The task is to find the volume per atom that brings the pressure of Fe (diamond) to −13.7 GPa within 1.0 GPa. To this end, calculations were performed with revPBE in VASP 6.6.1. Runs are possible at 12.985, 13.574, 15.345, 15.935 and 16.525 Å³ and at no other settings.

The initial run was made at 15.345 Å³ and produced −6.4 GPa. The value obtained so far is too high. Since a smaller volume means a higher pressure, the next run was made at 15.935 Å³, which gives −10.1 GPa. A linear estimate from the last two results places the target at about 16.51 Å³. The run was made at 16.525 Å³, the closest setting available, and yielded −13.3 GPa. This lies within the tolerance of the target, and the search is concluded after three runs.